## Searching crystals of space group P6/mmm for a wanted density of states near the Fermi level

This search asks which of 11 crystals of space group P6/mmm reaches a density of states near the Fermi level of 0.21 states/eV per atom, within 0.03 states/eV per atom. We use LDA in ABINIT and calculate one candidate at a time. Keep in mind that a different method, PBEsol, was used to relax the crystal structures before these calculations were done. Here are the candidates with their mean atomic mass, which is known in advance.

| candidate | mean atomic mass (u) |
|---|---|
| In | 114.82 |
| Hf | 178.49 |
| AlB2 | 16.20 |
| AgC6 | 25.71 |
| Ag | 107.87 |
| MnB2 | 25.52 |
| CuC6 | 19.37 |
| BaSi2 | 64.50 |
| Si2Sn | 58.29 |
| Ti | 47.87 |
| MgB2 | 15.31 |

A useful guide here comes from earlier results for crystals of space group P6/mmm. In these, a higher mean atomic mass is mostly found together with a higher density of states near the Fermi level, and we chose candidates accordingly. The first candidate is Ti, and its density of states near the Fermi level comes out as 0.98 states/eV per atom. This is too high, so we next take a crystal with a lower mean atomic mass: MgB2, whose mean atomic mass is 15.31 u. It gives 0.23 states/eV per atom. This crystal fulfils the target of 0.21 states/eV per atom. It is the one we were looking for, found after two runs.